Which value of the biaxial strain in the (001) plane brings SnO2 (rutile) to the wanted mean nearest-neighbour distance

I wanted to find the biaxial strain in the (001) plane at which SnO2 (rutile) has a mean nearest-neighbour distance of 2.0376 Å (tolerance 0.0040 Å), so I ran UPET with PET-OMAD-S at several settings. The settings available to me are -4.5, -3, -1.5 and 0 %, and nothing in between.

I started at 0 % and got 2.0667 Å. The value so far was too high. Since stretching a crystal usually moves its atoms apart, I knew which side to go to, and the next run at −1.5 % gave 2.0375 Å. Close enough to the target, so I stopped here. Interpolating between the runs, exactly 2.0376 Å would be reached at about −1.49 %.